The question was what share of S replaced by Te brings the Poisson's ratio of Li3NbS4 (P-43m) to 0.2961, give or take 0.0009. I searched for the answer with PBEsol in GPAW. Runs are possible only at 0, 25, 50, 75 and 100 %.

The first calculation was at 25 %. It came out at 0.2794. Since the value was too low and one run says nothing about the direction, I checked 0 % too and found 0.2681.

The last step went the wrong way, so I tried 75 % on the other side. It gave 0.2961. This is close enough to 0.2961, and the search ended with that run.

Here is the full list of runs, in the order I ran them.

| share replaced (%) | Poisson's ratio |
|---|---|
| 25 | 0.2794 |
| 0 | 0.2681 |
| 75 | 0.2961 |